The question here: at what biaxial strain in the (010) plane does the volume per atom of ZrHfN2O (Cm) reach 12.766 Å³, within 0.040 Å³? We answer it with MACE-MPA-0 calculations in MACE. In this set of calculations, runs are possible at 0, +1.5, +3 and +4.5 % and nowhere in between.

Our first calculation is at 0 %, and it gives 12.269 Å³. The current value is too low. From physics, stretching a crystal usually gives it more volume, so the search moves on to +3 %. The result is 12.755 Å³. That meets the target, so we stop after two runs.